We determine the biaxial strain in the (0001) plane at which Al2Ni7Ge2 (P-6m2) has a mean nearest-neighbour distance of 2.349 Å. The tolerance is 0.001 Å. Calculations use PBEsol as implemented in VASP. Calculations are available only at -2.25, -1.5, -0.75 and 0 %.

We begin with -1.5 %, which gives 2.338 Å. The result to date is too low. The next step follows from the fact that stretching a crystal usually moves its atoms apart. Setting 0 % gives 2.349 Å. This agrees with the target within the tolerance, and the search ends.